# Crystals that contain arsenic: locating a target mean nearest-neighbour distance

Among 10 crystals that contain arsenic, which has a mean nearest-neighbour distance of 2.483 Å, within 0.010 Å? We calculate the mean nearest-neighbour distance for one candidate after another with PET-OMat-S in UPET. The mean atomic mass is already known for each candidate:

| candidate | structure | mean atomic mass (u) |
|---|---|---|
| BiAs | R3m | 141.95 |
| AlGa5As6 | C222 | 68.76 |
| Ga2AsN | C2/m | 57.09 |
| Cd2Sn2AsP3 | C2 | 78.76 |
| BaPtAs | P2_13 | 135.78 |
| CrCuAsBr | R3m | 67.59 |
| Al3In3As4P2 | Cm | 65.59 |
| In2SbAs | P3m1 | 106.58 |
| GaAlAs2 | R3m | 61.64 |
| AlGa3InSb4As | Cm | 91.29 |

Earlier results for crystals that contain arsenic show that those with a higher mean atomic mass mostly have a larger mean nearest-neighbour distance. This guides the choice of the next candidate. Start with Cd2Sn2AsP3. The result is 2.575 Å. The result exceeds the target. We therefore choose CrCuAsBr, whose mean atomic mass is lower (67.59 u), and obtain 2.412 Å. A linear estimate based on the last two runs points to a mean atomic mass of about 72.46 u. AlGa5As6, at 68.76 u, is the nearest remaining choice and gives 2.487 Å. This crystal is the one sought, and the search ends.